This search looks for the biaxial strain in the (001) plane at which Ba2ZrTiO6 (Pmm2) reaches a volume per atom of 14.069 Å³, within 0.020 Å³. I ran the calculations with SevenNet-0+D3(BJ) in SevenNet. In this setup, runs are possible only at -3, -2, -1 and 0 %.

I began with a run at 0 %, which gave 14.226 Å³.

So far the result is too high. It is known that stretching a crystal usually gives it more volume. On that basis I continued with -1 %, which gave 14.067 Å³. The result lies within the tolerance of the target, so no further runs are needed.